This search looked for a crystal among 15 crystals of space group Pmm2 that contain selenium whose minimum optical phonon frequency was 46 cm⁻¹ to within 2 cm⁻¹. Each candidate was calculated separately with PET-OMat-S in UPET.

Values of bulk modulus for each candidate, taken from earlier calculations, were as follows.

| candidate | bulk modulus (GPa) |
|---|---|
| Mg2Cd2Te2SeS | 40 |
| BaTiH2Se2 | 65 |
| MgMnTeSe | 41 |
| MgCdSeS | 49 |
| MgHgTeSe | 38 |
| ZnHgTeSe | 42 |
| ZnBeCd2Se4 | 52 |
| MgBeCd2Se4 | 49 |
| MgCuSeS | 60 |
| CaCdSeS | 41 |
| Cd2Hg2Te2SeS | 39 |
| Zn3HgSe2S2 | 57 |
| MgMnSeS | 51 |
| CdHgSeS | 47 |
| Mg3HgSe2S2 | 48 |

The choice was guided by earlier results for crystals of space group Pmm2 that contain selenium: in most of them, a higher bulk modulus came with a higher minimum optical phonon frequency.

The search began with Mg3HgSe2S2, whose minimum optical phonon frequency came out as 36 cm⁻¹.

To bring the value up toward the target, ZnBeCd2Se4 was taken next for its higher bulk modulus of 52 GPa. The result was 46 cm⁻¹.

This crystal met the tolerance, and the search ended with it. In total, two runs were made.